Determination of the share of Al replaced by B at which AlN (wurtzite) attains a specified linear thermal expansion coefficient at 300 K

The share of Al replaced by B at which the linear thermal expansion coefficient at 300 K of AlN (wurtzite) reaches 3.16 ×10⁻⁶/K, within 0.08 ×10⁻⁶/K, is sought. It is determined by calculations with PET-OMAD-S in UPET 0.3.1. No settings other than 0, 16.7, 66.7, 83.3 and 100 % are available for runs.

The initial run is carried out at 83.3 % and gives 2.07 ×10⁻⁶/K. Too low a value is obtained, and with one run alone the direction cannot be judged. A second run at 16.7 % gives 3.13 ×10⁻⁶/K. With this result inside the tolerance, the search is complete after two runs.